**Screening crystals of space group Imm2 for a given mean nearest-neighbour distance**

I went looking among 10 crystals of space group Imm2 for one with a mean nearest-neighbour distance of 2.459 Å (tolerance 0.030 Å), running Quantum ESPRESSO 7.5 with PBEsol on one candidate after another.

Here are the candidates with their mean atomic mass, which I had beforehand:

| candidate | mean atomic mass (u) |
|---|---|
| Al3BiAs2 | 73.30 |
| P3N5 | 20.37 |
| CaSi6N8 | 21.38 |
| Al2NiCu | 44.05 |
| MgZrAl2O6 | 26.55 |
| AlB2N3 | 15.10 |
| Al3AsP2 | 36.30 |
| Al3CoCu3 | 47.22 |
| W2MoN3 | 84.28 |
| TaNbCr2O8 | 42.15 |

I chose with one rule in mind: for crystals of space group Imm2, earlier results show the mean atomic mass and the mean nearest-neighbour distance mostly rise together, so a higher mean atomic mass points to a larger mean nearest-neighbour distance.

I began with P3N5 and found a mean nearest-neighbour distance of 1.669 Å. That was too low. I tried Al3BiAs2 next, with a mean atomic mass of 73.30 u, which is higher, and found 2.501 Å. That was too high. I tried Al3CoCu3 next, with a mean atomic mass of 47.22 u, which is lower, and found 2.475 Å. So this is the crystal I was looking for, and I stopped after three runs.